## Finding, among crystals of three elements, a crystal that meets a required shear modulus

The question here is which of 14 crystals of three elements has a shear modulus of 27 GPa, within 3 GPa. The shear modulus is calculated with PBE in CP2K 2026.2, for one candidate at a time. Earlier calculations provide the mean nearest-neighbour distance for every candidate, as collected below.

| candidate | mean nearest-neighbour distance (Å) |
|---|---|
| Na2BrCl (P4/mmm) | 2.95 |
| Sc3TlN (Pm-3m) | 2.42 |
| Li6BiSb (R-3m) | 2.86 |
| Cs2WCl6 (Fm-3m) | 2.69 |
| GaInN2 (P4/mmm) | 2.27 |
| CaZnO2 (P-6m2) | 2.19 |
| TaNbS8 (P422) | 2.28 |
| LaScO3 (P-6m2) | 2.24 |
| Rb4Br3Cl (Pm-3m) | 3.48 |
| Pb2SeS (Pmn2_1) | 3.00 |
| AlInO3 (R32) | 1.99 |
| CoPtSi (half-Heusler) | 2.43 |
| Cs2PtI6 (Fm-3m) | 3.06 |
| TiNiSi2 (P4/mmm) | 2.60 |

Earlier results for crystals of three elements show that those with a larger mean nearest-neighbour distance mostly have a lower shear modulus. This guides the choice among the candidates. The first candidate is TaNbS8, whose shear modulus comes out as 52 GPa. Since the result exceeds the target, we turn to a larger mean nearest-neighbour distance and take TiNiSi2, with 2.60 Å, which gives 39 GPa. Taking the last two results as lying on a straight line, one expects the target near a mean nearest-neighbour distance of 2.90 Å. We therefore calculate Li6BiSb, whose mean nearest-neighbour distance of 2.86 Å is the closest left, and obtain 24 GPa. This meets the target 27 GPa within the tolerance, and the search among the crystals concludes after three runs.